The goal is to find the strain along [100] under uniaxial stress at which the phonon-limited electron mobility at 300 K for LiPN2 (I-42d) comes to 235.55 cm²/(V s), within 4.00 cm²/(V s). I ran PBEsol calculations in Quantum ESPRESSO at several settings. Mobilities combine HSE06 bands (VASP) with GGA electron–phonon couplings (Quantum ESPRESSO). Keep in mind that runs are only possible at -1, 0, +1 and +2 %, so the answer has to be one of those settings.

Starting at 0 %, the result is 282.31 cm²/(V s).

Too high. With only one point it isn't clear which way to move, so I tried +2 % next and got 236.79 cm²/(V s).

That's within the tolerance, so the search is done.